Which of 10 crystals of three elements has an effective hole mass of 2.33 mₑ? A deviation of up to 0.09 mₑ is accepted. The effective hole mass is computed with PBE in VASP, for one crystal after another. The following table lists the minimum direct gap of each candidate. These values come from earlier calculations.

```
candidate         structure  minimum direct gap (eV)
Zn3Te2Se               P3m1                     0.54
VGaC2                   R3m                     1.36
Zn2GeO3              P6_3mc                     1.03
HfTiO4               I4_1md                     2.43
GaAl3As4                R3m                     1.05
Ba3AlAs3               Cmce                     0.74
Ta3Al3N8               R-3m                     1.59
SrTiO3             P6_3/mmc                     1.79
TaSbO5                   Pm                     1.73
AgNbO3     cubic perovskite                     1.60
```

Earlier results cover crystals of three elements. They show that a larger minimum direct gap mostly comes with a larger effective hole mass. The workflow uses this to pick candidates.

The first calculation is for Ta3Al3N8. The effective hole mass is 0.67 mₑ. Since the value is too low, the next crystal needs a larger minimum direct gap. SrTiO3 has a minimum direct gap of 1.79 eV. Its calculated value is 1.49 mₑ. The target is higher than this result. The next choice is HfTiO4, whose minimum direct gap is larger, at 2.43 eV. It gives 2.37 mₑ. The sought crystal has been found. No further candidates are checked.